The elastic constant C13 is to be calculated, candidate by candidate, for 14 crystals of space group I4/mmm until one matches 32.62 GPa within 5.00 GPa. All runs use PBEsol in the unnamed code. The table lists the formation energy for every candidate, taken from previous calculations.

```
candidate    formation energy (eV/atom)
V3Cu2                              0.01
Sc2Al2As3N                        -0.84
ZrH2                              -0.67
TiNbAl2                           -0.39
Sc2Al4FeGe2                       -0.58
V8Cr                              -0.02
Al3Ru4Mo                          -0.54
Ta2CuRh                           -0.16
AgPdSn                            -0.29
Zr2VN3                            -1.58
Al3W2                              0.09
Ag5BrCl4                          -0.41
Ca4As2O                           -1.76
ThAl8Pd4                          -0.71
```

Earlier results for crystals of space group I4/mmm show that a higher formation energy mostly goes with a higher elastic constant C13, which guides the choice of candidates. The search begins with Sc2Al4FeGe2. Its calculated elastic constant C13 is 58.74 GPa. To lower the result, the search moves to a lower formation energy with Sc2Al2As3N (-0.84 eV/atom), which gives 42.95 GPa. The value is too high. Next comes Zr2VN3, with a lower formation energy of -1.58 eV/atom, giving 109.76 GPa. Against expectation, the value for Zr2VN3 moved away from the target, showing that formation energy is not all that counts. To lower the result, the search moves to a lower formation energy with Ca4As2O (-1.76 eV/atom), which gives 30.02 GPa. This is the crystal sought, and the search ends after four runs.